### Finding the biaxial strain in the (111) plane that gives CuPd (CsCl type) a target Fermi velocity

Calculations with PBEsol, done in CP2K, are used to find the biaxial strain in the (111) plane at which the Fermi velocity of CuPd (CsCl type) comes to 3.15 ×10⁵ m/s, within a tolerance of 0.01 ×10⁵ m/s. For reference, the available settings are -1.5, -1, -0.5 and 0 %, and no others.

The first run, at 0 %, gives 3.08 ×10⁵ m/s. Since the first run already used the outermost setting and fell short, only one side of the range is left to try. With −0.5 %, the value comes out at 3.10 ×10⁵ m/s. A straight line through the last two runs reaches the target at about −1.75 %. The nearest available setting is −1.5 %, which gives 3.19 ×10⁵ m/s. From the last two runs, a linear estimate gives roughly −1.06 %. The next run is at −1 %, the nearest available setting, with a result of 3.15 ×10⁵ m/s. The result meets the target within the tolerance, which ends the search after four runs.